The task is to find, among 10 crystals of four elements, a crystal with a mean nearest-neighbour distance of 2.115 Å, to within 0.020 Å. Each candidate is calculated separately with PBEsol in the unnamed code. For guidance we use the mean atomic mass, which is known for all candidates:

```
candidate           mean atomic mass (u)
Zn3HgSe2S2 (P3m1)                  77.35
Y3Mg3Ag2Au (Amm2)                  83.59
Ga2In4As3P3 (Cm)                   76.37
VW3Si6Ge2 (C2/m)                   76.35
MnFe3Ni5Pt3 (Pmmm)                 91.76
Al3InBAs5 (R3m)                    58.12
La2SnPbO2 (P4mm)                  105.95
ZrVSiC (P4/mmm)                    45.57
Sr2ZrTiO6 (P4/mcc)                 41.03
BaCaTi2O6 (R3m)                    36.91
```

Among crystals of four elements, a higher mean atomic mass has mostly gone with a larger mean nearest-neighbour distance in earlier results. The search uses this to choose candidates.

Starting with Al3InBAs5, we get 2.365 Å.

The value is too high. BaCaTi2O6, with a lower mean atomic mass of 36.91 u, comes next and gives 2.014 Å.

A straight line through the last two results puts the target at a mean atomic mass of about 43.01 u. Of those left, Sr2ZrTiO6 comes nearest (41.03 u), and it gives 2.103 Å.

This crystal is the one that was looked for, and the search ends.